# Screening films with (11-20) faces by ionisation energy

The task is to identify which of 16 films with (11-20) faces has an ionisation energy within 0.080 eV of 5.992 eV, calculating the ionisation energy with LDA in GPAW 26.7.0 for one candidate at a time. The structures had been relaxed with PBE before these calculations.

For each candidate, the band gap is known from earlier calculations:

```
candidate,crystal structure,film,band gap (eV)
In3SbP2(11-20),P3m1,4.4 Å,1.5
Li2WGeO6(11-20),R-3,10.1 Å,2.1
AlInP2(11-20),R3m,8.1 Å,1.5
TiHgN2(11-20),P3m1,3.4 Å,1.6
AlGaO3(11-20),R3c,9.9 Å,2.1
Mg4Te3Se(11-20),P3m1,11.3 Å,2.3
GaInAsN(11-20),P3m1,5.6 Å,0.2
CdHgS2(11-20),–,"8 Å, S at the surface",1.0
Ga3SbAs2(11-20),P3m1,10.4 Å,0.6
ZnBeO2(11-20),P3m1,4.5 Å,2.6
CdHgAsI(11-20),R3m,9.2 Å,1.1
AgInTe2(11-20),R3m,4.7 Å,1.4
GaAlN2(11-20),P3m1,6.3 Å,2.2
MgZnO2(11-20),R3m,6.5 Å,2.0
AlGaBiAs(11-20),R3m,4.3 Å,1.3
SiGe4Sn(11-20),P3m1,"6.2 Å, H-capped",1.1
```

Earlier results for films with (11-20) faces show that those with a larger band gap mostly have a higher ionisation energy. This guides the choice of candidates. The first candidate is GaInAsN(11-20), with an ionisation energy of 4.995 eV. Below target, so the search moves to CdHgS2(11-20), with a larger band gap (1.0 eV), and obtains 6.062 eV. This crystal fits the requirement within the tolerance, which completes the search after two runs.